# Finding the biaxial strain in the (001) plane that gives HfTiV2Si8 (Cm) a chosen volume per atom

Goal: a volume per atom of 14.17 Å³ for HfTiV2Si8 (Cm), within 0.01 Å³, by choosing the biaxial strain in the (001) plane. Method: MACE-MPA-0, run in MACE 0.3.16. Only the settings -0.5, 0, +0.5 and +1 % are open to us.

The search starts at 0 %, which gives 14.09 Å³. So far the value is too low. We know that stretching a crystal usually gives it more volume. The search therefore moves to +1 %. The result is 14.27 Å³. The last two runs define a straight line. That line hits the target at roughly +0.44 %. The run at +0.5 %, the nearest setting, gives 14.18 Å³. The result is close enough to 14.17 Å³. The search is complete after three runs.

For reference, the next table gathers all of these runs in the order in which they were done.

```
strain (%)  volume per atom (Å³)
0                          14.09
1                          14.27
0.5                        14.18
```